This section determines the biaxial strain in the (001) plane at which the volume per atom of BaSrNb2O6 (Fm-3m) reaches 13.230 Å³, within 0.010 Å³. The question is answered by calculations with LDA in the unnamed plane-wave code. For this purpose, computations are limited to the values 0, +0.5, +1 and +1.5 %.

A first calculation is carried out at 0 % and returns 12.937 Å³. The result so far is too low. The relation that stretching a crystal usually gives it more volume determines the side on which the search continues, and the calculation at +0.5 % yields 13.032 Å³.

According to a linear estimate from the last two runs, the target lies at about +1.54 %. The calculation is carried out at +1.5 %, the nearest available setting, and produces 13.224 Å³. The target is thereby reached within the tolerance, and the search closes after three runs.